## Searching crystals of space group P6_3/mmc for a target density

Among 11 crystals of space group P6_3/mmc, which one comes to a density of 19.9 g/cm³, within 0.7 g/cm³? To find out, BLYP calculations are run in VASP, one crystal at a time. The mean atomic mass of each candidate is already known and is listed below.

| candidate | mean atomic mass (u) |
|---|---|
| Ag | 107.87 |
| Ti | 47.87 |
| Al | 26.98 |
| Mg | 24.30 |
| Te | 127.60 |
| Na | 22.99 |
| Ir | 192.22 |
| Rb | 85.47 |
| Y | 88.91 |
| RbNiCl3 | 50.10 |
| Ca | 40.08 |

In previous results for crystals of space group P6_3/mmc, the density is mostly higher when the mean atomic mass is higher. That trend guides which candidate to try.

1. The first candidate is Y, with a density of 4.4 g/cm³.
2. The result is too low. We move to a crystal with a higher mean atomic mass, Ir (192.22 u), which gives 20.7 g/cm³.
3. Since the value lies above the target, we take Te, whose mean atomic mass is lower at 127.60 u. Its result is 5.9 g/cm³.

Summary after three runs: the wanted crystal should have a mean atomic mass somewhere between 127.60 u and 192.22 u, going by the results and the rule behind the search. The untried candidates all lie outside this range, so the search ends here. The closest value obtained was 20.7 g/cm³, for Ir.